We look for the biaxial strain in the (001) plane that brings the mean nearest-neighbour distance of HgSe (zinc blende) to 2.723 Å (tolerance 0.001 Å), calculating with PET-OMat-S in UPET. Only a fixed set of settings can be run here: -1.2, 0, +1.2 and +2.4 %.

At -1.2 %, the result is 2.709 Å.

We are too low at the moment. Since stretching a crystal usually moves its atoms apart, +1.2 % is the sensible next step. It comes out at 2.723 Å. That matches 2.723 Å within the tolerance, so no more runs are needed.